To find which of 13 films with (10-10) faces reaches a surface energy of 0.50 J/m² within 0.10 J/m², we ran PBE calculations in Quantum ESPRESSO, one candidate at a time.

Earlier calculations had given the mean nearest-neighbour distance for every candidate, as shown in the following table.

| candidate | crystal structure | film | mean nearest-neighbour distance (Å) |
|---|---|---|---|
| BP(10-10) | wurtzite | 11.1 Å | 1.9209 |
| HgS(10-10) | wurtzite | 14.7 Å | 2.5401 |
| ZrTi2N3(10-10) | P-3m1 | 5.4 Å | 1.9557 |
| ScInN2(10-10) | R-3m | 4.7 Å | 2.0873 |
| MnZnTe2(10-10) | P-3m1 | 7.1 Å | 2.7763 |
| CsCdBr3(10-10) | P6_3/mmc | 13.7 Å | 3.0051 |
| GaP(10-10) | wurtzite | 6.7 Å | 2.3245 |
| ZrHf2CN2(10-10) | P-3m1 | 11.3 Å | 2.1799 |
| Au(10-10) | hcp | 20.2 Å | 2.8833 |
| W2MoN3(10-10) | P-62m | 8.6 Å | 2.1278 |
| HfTi2N3(10-10) | P-3m1 | 10.7 Å | 2.0599 |
| MoN(10-10) | P6_3/mmc | 7.4 Å | 2.1202 |
| YAl2N3(10-10) | P-3m1 | 8.1 Å | 1.9423 |

Earlier results had shown that, for films with (10-10) faces, the mean nearest-neighbour distance and surface energy mostly move in opposite directions, a larger mean nearest-neighbour distance going with a lower surface energy. This informed the choice. The first candidate was W2MoN3(10-10), and its surface energy came out as 1.91 J/m². This was too high, so a crystal with a larger mean nearest-neighbour distance came next: HgS(10-10), whose mean nearest-neighbour distance is 2.5401 Å. It gave 0.15 J/m². This was too low, so a crystal with a smaller mean nearest-neighbour distance came next: GaP(10-10), whose mean nearest-neighbour distance is 2.3245 Å. It gave 0.62 J/m². No crystal was found. The rule used for the search, together with the results up to that point, placed the required mean nearest-neighbour distance between 2.3245 Å and 2.5401 Å. None of the remaining candidates had a value there. Of the crystals computed, GaP(10-10) came closest, with 0.62 J/m².